The task is to find the biaxial strain in the (001) plane at which ScBAs2 (Cm) has a volume per atom of 18.09 Å³. A deviation of 0.08 Å³ is allowed. Each run is a calculation with PBE, done in the unnamed plane-wave code. A calculation is possible at -3, -1.5, 0, +1.5 and +3 %, but at no other setting.

We start at +1.5 %. The result is 17.88 Å³.
The value so far is too low. We know that stretching a crystal usually gives it more volume. So the next setting is +3 %, on the side this points to. It gives 18.27 Å³.
The settings +1.5 % and +3 % are neighbours. The target 18.09 Å³ lies between their results, but neither result is within the tolerance. The closest is +3 %, with 18.27 Å³. A straight line between the two results reaches the target at about +2.3 %.